### Tuning the formation energy of Ga6As3P2N (Cm) by share of Ga replaced by Al

Find the share of Ga replaced by Al at which Ga6As3P2N (Cm) has a formation energy of −0.6033 eV/atom, within 0.0100 eV/atom. The runs use PET-MAD-S 1.6 in UPET 0.3.1. The available settings are limited to 0, 16.7, 66.7, 83.3 and 100 %.

A first run at 83.3 % yields −0.5695 eV/atom.

One run above the target fixes no direction, so a second is made at 16.7 %, giving −0.4267 eV/atom.

By a straight line through the last two runs, the target lies at about 99 %. Running 100 %, the closest available, yields −0.6411 eV/atom.

The target −0.6033 eV/atom falls between the results for the adjacent settings 83.3 % and 100 %, and neither lies within the tolerance. The closest result is −0.5695 eV/atom, for 83.3 %. A linear estimate gives about 91 %.

The runs are listed below in the order in which they were made.

```
share replaced (%),formation energy (eV/atom)
83.3,-0.5695
16.7,-0.4267
100,-0.6411
```